For MgZnO2 (Pm), we look for the biaxial strain in the (001) plane that gives a density of 5.15 g/cm³ within 0.01 g/cm³. Each run is a calculation with PBE in VASP 6.6.1. Each run must use one of the following settings: -1, -0.5, 0, +0.5 and +1 %.

A first calculation is made at 0 %. The result is 5.11 g/cm³. Because the current value is too low and stretching a crystal usually lowers its density, the setting is moved accordingly. The run at -1 % gives 5.18 g/cm³. From the last two runs, a linear estimate gives about -0.57 %. The next run is made at -0.5 %, the setting closest to it, with the result 5.14 g/cm³. With this value the target of 5.15 g/cm³ is met within the tolerance, and the search is finished.